This search looks for the biaxial strain in the (0001) plane at which the in-plane stress of TiSi4C5 (R3m) equals −5.96 GPa, to within 1.00 GPa. All runs are done with PET-MAD-S 1.6+D3(BJ) in UPET. The available settings are -2, -1, +1 and +2 %, and no others can be run.

The first setting is +2 %, and it gives 9.72 GPa.

The current result is too high, and more stretching needs more tensile stress. The search therefore continues with −1 %, which gives −5.45 GPa.

That lies within the tolerance around the target of −5.96 GPa. The search stops here.